## Determination of the strain along [0001] under uniaxial stress that gives AlH3 (R-3c) the required volume per atom

The strain along [0001] under uniaxial stress is varied until the volume per atom of AlH3 (R-3c) equals 8.38 Å³ to within 0.01 Å³. Each run is a calculation with PBE in GPAW 26.7.0. Runs can be carried out at -2, -1, 0, +1 and +2 % only.

An initial calculation at 0 % yields 8.42 Å³.

With the value too high, the relation that stretching a crystal usually gives it more volume determines the side on which to continue. The run at −1 % returns 8.38 Å³. This value agrees with the target of 8.38 Å³ within the tolerance, so no further run is required.